## Search over biaxial strain in the (001) plane for a given volume per atom in CrC (rock salt)

Calculations with MACE-MPA-0 in MACE serve to determine the biaxial strain in the (001) plane at which CrC (rock salt) reaches a volume per atom of 8.02 Å³, within 0.01 Å³. Calculations can be carried out only at the following settings: -3, -2, -1 and 0 %.

A first run at −3 % yields 7.88 Å³.

Because stretching a crystal usually gives it more volume, a value that is too low indicates which side to search next. The choice is −1 %, giving 8.02 Å³.

This meets the target of 8.02 Å³ within the tolerance, and no further runs are needed after two runs.